### Search over biaxial strain in the (0001) plane for a chosen density of Ge3Bi2Te6 (R3m)

The density of Ge3Bi2Te6 (R3m) was to be brought to 6.861 g/cm³, within 0.004 g/cm³, by choosing the biaxial strain in the (0001) plane. Each run used r2SCAN+rVV10 in VASP 6.6.1. Runs were possible only at -0.5, 0, +0.5 and +1 %.

The search started at 0 %, which gave 6.919 g/cm³. The value so far was too high. Since stretching a crystal usually lowers its density, the next run used +1 %, which gave 6.860 g/cm³. As this lay within the tolerance, the search stopped here, having used two runs. The runs, interpolated, gave about +0.983 % as the setting for exactly 6.861 g/cm³.